Which of these 11 point defects in crystals that contain thallium has a change in volume per atom of −1.09 %, within 0.10 %? The change in volume per atom is calculated with PET-OMat-S in UPET 0.3.1, one candidate at a time.

Earlier calculations give the distance to the site's neighbours of each candidate, listed below.

| candidate | crystal structure | defect | mean distance to neighbours (Å) |
|---|---|---|---|
| LiInTl2F6 | Fm-3m | Sn-doped, cell of 40 atoms | 2.03 |
| AlTlS2 | P6_3/mmc | In-doped, cell of 32 atoms | 2.61 |
| TlI | rock salt | Te-doped, cell of 32 atoms | 3.36 |
| GaTlAsP | Pmm2 | 25% Si | 2.40 |
| TlCl | rock salt | S-doped, cell of 32 atoms | 3.06 |
| Tl2Au | I4/mcm | 6.25% Pb | 3.57 |
| AlTlAsP | P3m1 | Sn-doped, cell of 36 atoms | 2.60 |
| NbTl3Se4 | I-43m | Ta-doped, cell of 32 atoms | 2.42 |
| TlS | I4/mcm | Sn-doped, cell of 32 atoms | 3.31 |
| LuTlSe2 | R-3m | 7.14% P | 2.75 |
| AlTlNi6N2 | P4/mmm | 16.7% Zn | 2.08 |

Among point defects in crystals that contain thallium, a larger distance to the site's neighbours has mostly gone with a smaller change in volume per atom in earlier results, and the search uses that as a guide.

The first candidate is Sn-doped LiInTl2F6, with a change in volume per atom of 1.28 %. Too high. We move to a larger distance to the site's neighbours and try Sn-doped AlTlAsP (2.60 Å), which gives −0.12 %. A linear estimate from the last two results points to a distance to the site's neighbours of about 2.99 Å. The closest remaining candidate is S-doped TlCl, at 3.06 Å, and it gives −1.03 %. That matches the target of −1.09 %, so the search ends here.